The pressure at which TiO2 (I4_1/amd) reaches a set lattice parameter a

The target is a lattice parameter a of 3.758 Å for TiO2 (I4_1/amd), with a tolerance of 0.001 Å. The setting varied is the pressure. Each run uses PET-OMAD-S in UPET 0.3.1. Calculations are available only at 0, 2.5, 5 and 7.5 GPa.

The starting point is 0 GPa. There the value is 3.766 Å.

A result that is too high calls for a change of setting. The change is chosen because pressure usually shortens the lattice parameters. 2.5 GPa is taken next. It yields 3.758 Å. The target of 3.758 Å is reached within the tolerance. The search ends after two runs.